The search covers 15 crystals of space group C2, with a formation energy of -2.18 eV/atom, within 0.07 eV/atom, as the aim. One candidate at a time is calculated with vdW-DF-C09 in SIESTA. The following table gives, for each candidate, the mean nearest-neighbour distance obtained in earlier calculations.

<table>
<tr><th>candidate</th><th>mean nearest-neighbour distance (Å)</th></tr>
<tr><td>NiSnP2Se6</td><td>2.3610</td></tr>
<tr><td>Al2Cu2SeS3</td><td>2.2974</td></tr>
<tr><td>Ga2Cu2SeS3</td><td>2.3032</td></tr>
<tr><td>TiGe4SnO12</td><td>1.7966</td></tr>
<tr><td>Mg10GeBi</td><td>3.0881</td></tr>
<tr><td>MgGe2SnO7</td><td>1.8361</td></tr>
<tr><td>Sc2BiSbS4</td><td>2.5880</td></tr>
<tr><td>ZnGe2SnO7</td><td>1.8306</td></tr>
<tr><td>NiGeP2Se6</td><td>2.3378</td></tr>
<tr><td>CdGe2SnO7</td><td>1.8479</td></tr>
<tr><td>Si2CO6</td><td>1.5004</td></tr>
<tr><td>In2Cu2SeS3</td><td>2.3605</td></tr>
<tr><td>Mg10GaBi</td><td>3.1006</td></tr>
<tr><td>TiNiP2Se6</td><td>2.2925</td></tr>
<tr><td>Mg10AlBi</td><td>3.1056</td></tr>
</table>

In crystals of space group C2, as earlier results show, the formation energy mostly rises with the mean nearest-neighbour distance, being higher where the mean nearest-neighbour distance is larger, and the choice follows this.

The search starts with Ga2Cu2SeS3, which gives -0.65 eV/atom.

Since the result is too high, Si2CO6 is taken next, with its smaller mean nearest-neighbour distance of 1.5004 Å. It gives -2.20 eV/atom.

With this value inside the tolerance, the search is complete after two runs.